### Finding the biaxial strain in the (0001) plane that gives GaBPN (P3m1) a chosen phonon-limited electron mobility at 300 K in the strained plane

The target is a phonon-limited electron mobility at 300 K in the strained plane of 845 cm²/(V s) for GaBPN (P3m1), within 8 cm²/(V s), and the variable to adjust is the biaxial strain in the (0001) plane. Each run was a calculation with PBEsol in Quantum ESPRESSO 7.5. For the mobility, the bands were fitted to HSE06 in VASP, and the electron–phonon couplings come from a GGA in Quantum ESPRESSO. For this part of the report, the only settings that could be modelled were 0, +1.2, +2.4 and +3.6 %.

I started at 0 %, which gives 875 cm²/(V s).

The first run used the setting at one end of the available range, and the value it gave was too high. This meant that only the settings on one side of it were left to try, so the next run used +2.4 %, which gave 784 cm²/(V s).

A linear estimate from the last two runs puts the target at roughly +0.8 %, so the next run was at +1.2 %, the closest setting available. It gives 843 cm²/(V s).

As this falls within the tolerance, no further runs were needed.